Looking for a target density of states near the Fermi level among crystals of space group P4/mmm that contain iridium

Using PBE in CP2K, we calculate the density of states near the Fermi level of 13 crystals of space group P4/mmm that contain iridium one by one until one comes within 0.030 states/eV per atom of 1.078 states/eV per atom. The structures used here come from an earlier relaxation with PBEsol.

The table below gives the mean atomic mass of each candidate, which is known beforehand.

| candidate | mean atomic mass (u) |
|---|---|
| CuIr | 127.88 |
| NiIr3 | 158.84 |
| Al2CoIr | 76.28 |
| MnAl2Ir | 75.28 |
| MnGa2Ir | 96.65 |
| Sr2Ir2O5 | 71.07 |
| PdIrSi2 | 88.70 |
| BaSrIr2O6 | 70.54 |
| Ir2Pb2O5 | 97.65 |
| Al4CuIr | 60.62 |
| PtIrW6 | 186.29 |
| TiIr2W | 154.04 |
| TaVIr2 | 154.08 |

Earlier results for crystals of space group P4/mmm that contain iridium show that those with a higher mean atomic mass mostly have a higher density of states near the Fermi level. We use that to pick the next candidate.

The first candidate, Ir2Pb2O5, gives 0.603 states/eV per atom. That is too low. The next candidate, NiIr3, has a higher mean atomic mass (158.84 u) and gives 1.084 states/eV per atom. The result falls inside the tolerance, so this crystal is the one we were after.